Calculations with PBE+D3(BJ) in GPAW are used to find a strain along [1-100] under uniaxial stress for Ga4TeSe3 (P3m1). At that setting, the transverse strain should equal -0.203 % within 0.040 %. Only the settings -1.5, -0.75, +0.75 and +1.5 % can be computed. Values between them are not available.

We begin at +1.5 %. The result is -0.369 %. So far the result is too low. It is known that a crystal that is stretched in one direction usually shrinks across it. The search therefore moves to +0.75 %. The value there is -0.184 %. The result is close enough to -0.203 %. The search is complete after two runs. By interpolation, the setting for exactly -0.203 % is about +0.827 %.